Calculations with PBEsol in GPAW were made one candidate at a time to find which of 12 crystals of space group P2_1/c had a mean nearest-neighbour distance of 2.6876 Å, with a tolerance of 0.0400 Å.

Before the search, the mean atomic mass of every candidate was available. These values are listed in the table that follows.

| candidate | mean atomic mass (u) |
|---|---|
| ZrS2 | 51.8 |
| TiSe2O6 | 33.5 |
| NiSeS | 56.6 |
| Al9Pt2 | 57.5 |
| SrLa2SnO6 | 58.0 |
| PdSeS | 72.5 |
| IrBi2 | 203.4 |
| PtSeS | 102.0 |
| TiSnO4 | 38.4 |
| BaSnS2 | 80.0 |
| SiGeO4 | 27.5 |
| YCuSe2 | 77.6 |

Previous results had indicated that, among crystals of space group P2_1/c, a higher mean atomic mass usually meant a larger mean nearest-neighbour distance, and candidates were chosen with this in view. For SrLa2SnO6, the first candidate, the mean nearest-neighbour distance was 2.1750 Å. This was too low, so a crystal with a higher mean atomic mass was taken next: PtSeS, whose mean atomic mass was 102.0 u. It gave 2.3029 Å. Since the result was too low, the search moved to IrBi2, a crystal with a higher mean atomic mass of 203.4 u. Its value was 2.7086 Å. It was thus the crystal that had been looked for, with a result matching the target of 2.6876 Å.